Calculations with r2SCAN+SOC in VASP were run one candidate at a time to find which of 17 crystals of three elements had a minimum direct gap of 1.774 eV, within 0.200 eV. The following table lists the mean atomic mass, already known for each candidate.

| candidate | structure | mean atomic mass (u) |
|---|---|---|
| GeSiC2 | P-4m2 | 31 |
| NaSbF6 | Fm-3m | 32 |
| TiGeO3 | P4mm | 34 |
| TiPtGe | half-Heusler | 105 |
| SiPbC2 | P-4m2 | 65 |
| Sr3CdO4 | Pm-3m | 55 |
| SiSnC2 | P-4m2 | 43 |
| GaInO3 | R32 | 47 |
| BaSr3O4 | Pm-3m | 58 |
| PbTiO3 | cubic perovskite | 61 |
| ZnPb3S4 | R-3m | 102 |
| BaTiO3 | P4mm | 47 |
| SiGeSn2 | P-4m2 | 85 |
| CaTiO3 | P4mm | 27 |
| HfPbO3 | cubic perovskite | 87 |
| KSbF6 | Fm-3m | 34 |
| Sr3MgO4 | Pm-3m | 44 |

Among crystals of three elements, earlier results indicated that the minimum direct gap was mostly smaller where the mean atomic mass was higher. The search was guided by this. First, SiGeSn2 was calculated, giving a minimum direct gap of 0.173 eV. Because the last result was too low, BaSr3O4, with a lower mean atomic mass of 58 u, was calculated next and gave 2.807 eV. The last two results, joined by a straight line, suggested a mean atomic mass of about 69 u. The next run was therefore for SiPbC2, at 65 u, and gave 1.143 eV. Drawing a straight line through the last two results gave a mean atomic mass of about 62 u for the target. We chose PbTiO3, whose mean atomic mass of 61 u was nearest among those left, and obtained 1.926 eV. This crystal met the requirement, and no further candidates were checked.